### Locating a wanted density of states near the Fermi level among crystals of space group Fm-3m

The search covers 10 crystals of space group Fm-3m and seeks a density of states near the Fermi level of 1.1 states/eV per atom, within 0.1 states/eV per atom, using PBEsol in VASP for one candidate after another. A separate method, PBE, supplies the relaxed crystal structures used here.

Each candidate comes with a known mean atomic mass, given below.

| candidate | mean atomic mass (u) |
|---|---|
| ZrNbPb2O6 | 69.45 |
| Y2AlFeO6 | 35.66 |
| FeNi6Pt | 75.39 |
| Ca2LiOsO6 | 37.33 |
| KHf2TiO6 | 53.99 |
| KHf2AlO6 | 51.91 |
| MnFePd6 | 93.66 |
| BaSrNb2O6 | 50.68 |
| Y2AlRuO6 | 40.19 |
| MnFeNi6 | 57.87 |

For crystals of space group Fm-3m, earlier results link a higher mean atomic mass to a higher density of states near the Fermi level in most cases. The choice of the next candidate follows this trend.

1. A calculation for MnFeNi6, the first candidate, gives a density of states near the Fermi level of 0.8 states/eV per atom.
2. The value is too low, so FeNi6Pt, with a higher mean atomic mass of 75.39 u, comes next and gives 1.2 states/eV per atom.

The crystal therefore fits the target, which ends the search.